### Screening of films that contain tungsten for density of states near the Fermi level

Which of 11 films that contain tungsten has a density of states near the Fermi level of 0.607 states/eV per atom, within 0.020 states/eV per atom? To answer this, the density of states near the Fermi level is calculated for one candidate at a time with PBEsol in Quantum ESPRESSO. Values of the mean nearest-neighbour distance, taken from earlier calculations, are shown for every candidate in the table.

```
candidate       crystal structure                     film  mean nearest-neighbour distance (Å)
Ta2W(110)                       –   14 Å, W at the surface                                 2.72
TiWSi2Ge2(110)               F222                    8.2 Å                                 2.52
WMoC(100)                  Pca2_1                    9.0 Å                                 2.07
W5Mo2(110)                   C2/m                    4.3 Å                                 2.48
W2Mo(001)                    Fmmm                    6.7 Å                                 2.66
IrWO4(100)                P-42_1m                    6.9 Å                                 1.89
TiWGe(10-10)                P-62m                    6.1 Å                                 2.52
W2MoSi6(100)                 Fmmm                    6.8 Å                                 2.54
Ta3WN4(100)                  Imm2                    7.3 Å                                 2.12
ReW2Mo4(0001)                   –  13 Å, Re at the surface                                 2.60
NbWMo2(010)                  Cmmm                    4.5 Å                                 2.56
```

Earlier results for films that contain tungsten show that those with a larger mean nearest-neighbour distance mostly have a higher density of states near the Fermi level, and this guides the choice.

1. As a starting point, W5Mo2(110) is calculated, giving a density of states near the Fermi level of 1.030 states/eV per atom.
2. This is too high, so a crystal with a smaller mean nearest-neighbour distance comes next: WMoC(100), whose mean nearest-neighbour distance is 2.07 Å. It gives 0.619 states/eV per atom.

The result matches the target of 0.607 states/eV per atom within the tolerance, so this is the crystal that was looked for.